Crystals that contain indium screened for a given Young's modulus

The task was to find which of 13 crystals that contain indium had a Young's modulus of 95 GPa, within 5 GPa. The Young's modulus was calculated with MACE-MPA-0 in MACE for one candidate at a time.

Earlier calculations had given the volume per atom for every candidate. The values were as follows.

```
candidate      structure  volume per atom (Å³)
Sc3InN             Pm-3m                17.930
Ga2In2Sb3As          R3m                31.350
InCoNi              P3m1                14.753
Al3InSb3As           R3m                29.554
InSb         zinc blende                36.123
Na2CrInO4           C2/m                11.926
In4CuAg             I422                21.775
LiInTe2              R3m                33.405
In2WB2              Imm2                15.155
KInP2O7               C2                16.823
AlGa2In2Sb5           Cm                32.163
Al4In3As6P            Cm                25.381
In4SbAs2P           Pmm2                30.272
```

For crystals that contain indium, earlier results had shown that the volume per atom and the Young's modulus mostly moved in opposite directions, with a larger volume per atom giving a lower Young's modulus. We relied on this when choosing. The search began with Al4In3As6P. Its Young's modulus was calculated as 74 GPa. Because the last result was too low, In4CuAg, with a smaller volume per atom of 21.775 Å³, was calculated next and gave 33 GPa. With In4CuAg, the result moved away from the target although the rule of thumb suggested otherwise, so the volume per atom was not the only factor at work. The search continued. Since the value was too low, the next candidate had a smaller volume per atom. This was Na2CrInO4, with a volume per atom of 11.926 Å³, and it gave 155 GPa. A linear estimate from the last two results placed the target near a volume per atom of 16.770 Å³. The closest remaining candidate was KInP2O7 (16.823 Å³), which gave 33 GPa. Drawing a straight line through the last two results gave a volume per atom of about 14.334 Å³ for the target. We chose InCoNi, whose volume per atom of 14.753 Å³ was nearest among those left, and obtained 91 GPa. With this result close enough to 95 GPa, the search among the crystals was complete.